Searching films that contain gallium for a wanted electron affinity

The task: among 11 films that contain gallium, find one whose electron affinity is 3.44 eV, within 0.05 eV. We run HSE06@PBE in GPAW for one crystal at a time. The crystal structures were relaxed beforehand with a different method, r2SCAN. Earlier calculations give the band gap of each candidate. Here they are.

| candidate | crystal structure | film | band gap (eV) |
|---|---|---|---|
| Al4GaAs5(010) | Cm | 6.0 Å | 1.044 |
| GaAlAs2(11-20) | P3m1 | 12.0 Å | 1.833 |
| GaBN2(11-20) | P3m1 | 4.3 Å | 2.768 |
| AlGa2As3(010) | Cmc2_1 | 6.9 Å | 2.074 |
| Ga3InAs2P2(010) | Cm | 10.0 Å | 1.528 |
| Al2GaSbAs2(100) | I-4m2 | 8.4 Å | 1.442 |
| Al3Ga2P5(010) | Cm | 3.9 Å | 2.925 |
| GaInP2(11-20) | R3m | 10.0 Å | 1.695 |
| Ga6Sb2AsP3(100) | C2 | 12.3 Å | 1.431 |
| AlGa3As2P2(010) | Cm | 5.9 Å | 1.029 |
| YGaIn2N4(010) | Cm | 8.9 Å | 1.569 |

Earlier results for films that contain gallium link the two properties the opposite way: a larger band gap mostly comes with a smaller electron affinity. This holds for films that contain gallium, and we use it to guide the choice. First candidate: Ga3InAs2P2(010). Its electron affinity is 3.95 eV. The result is too high. We move to a larger band gap and take GaAlAs2(11-20) (1.833 eV). It gives 3.73 eV. The linear estimate from the last two results is a band gap of about 2.235 eV. AlGa2As3(010), at 2.074 eV, is the nearest one left. Its result is 3.43 eV. So the search ends here, after three runs. This is the crystal we wanted.